# Search for the share of Cd replaced by Hg at which CdS (wurtzite) reaches a target density

It is to be determined at which share of Cd replaced by Hg the density of CdS (wurtzite) reaches 5.72 g/cm³, within 0.10 g/cm³. This is answered by calculations with PET-OMat-S+D3(BJ) in UPET 0.3.1. Calculations can be performed only at 0, 33.3, 66.7, 83.3 and 100 %.

Starting at 66.7 %, the first result is 6.56 g/cm³.

Because a single run gives no indication of how the setting should be changed to lower the value, a second run is performed at 0 %. The result is 4.76 g/cm³.

The last two runs are joined by a straight line, which meets the target at roughly 36 %. A run at 33.3 %, the nearest available setting, yields 5.67 g/cm³.

With this result inside the tolerance, the search is complete after three runs.